# Finding the biaxial strain in the (001) plane that gives Re2MoSe4 (P1) a wanted mean nearest-neighbour distance

Question: what biaxial strain in the (001) plane gives Re2MoSe4 (P1) a mean nearest-neighbour distance of 2.5077 Å, within 0.0006 Å? Runs at several settings with PBEsol in VASP answer it. Only the following settings can be run: -1.6, -0.8, 0, +0.8 and +1.6 %.

We start at 0 % and obtain 2.5157 Å.

So far the result is too high. From physics we know that stretching a crystal usually moves its atoms apart. Following that, the next run is at −1.6 %, which gives 2.5077 Å. This is within the tolerance, so the search stops here.